The pressure giving a lattice parameter a of 10.2768 Å ± 0.0100 Å for Pb3SeO6 (Cmcm) is sought. Runs are made with r2SCAN+rVV10 in the unnamed plane-wave code. Runs are possible only at the following settings: 0, 1.5, 3 and 6 GPa.

At 3 GPa, 10.3837 Å is obtained. The value so far is too high. Since pressure usually shortens the lattice parameters, the next setting was taken on the side this indicates: 6 GPa, which gave 10.2736 Å.

The value is within the tolerance, and the search was stopped here, after two runs. For exactly 10.2768 Å, interpolation between runs gives about 5.91 GPa.